This section locates, by PBE calculations in the unnamed code, the thickness of a film with (10-10) faces for which the surface energy of CoPdO2 (R-3m) equals 1.429 J/m² within 0.001 J/m². Calculations are available only at 4.1, 5, 5.8 and 6.6 Å.

We begin at 6.6 Å, which gives 1.785 J/m². The first run sat at the edge of the available settings and exceeded the target. The search therefore moved inward to 5 Å, where the result was 1.431 J/m². The change went the right way but fell short. Continuing to 4.1 Å gives 1.429 J/m². The target of 1.429 J/m² is thus met within the tolerance, and the search stops here.